TaCo3Ru3W (P4mm): biaxial strain in the (001) plane required for a target density

For TaCo3Ru3W (P4mm), the aim is a density of 13.70 g/cm³, within 0.02 g/cm³, by adjusting the biaxial strain in the (001) plane. Each run is calculated with PET-MAD-S 1.6 in UPET. Calculations are available only at -1.5, -0.75, 0, +0.75 and +1.5 %.

The search starts at 0 %, which gives 13.50 g/cm³.

The result is too low, and because stretching a crystal usually lowers its density, the search moves to -1.5 %, where the value is 13.70 g/cm³.

The result meets the target of 13.70 g/cm³ within the tolerance, so the search stops here.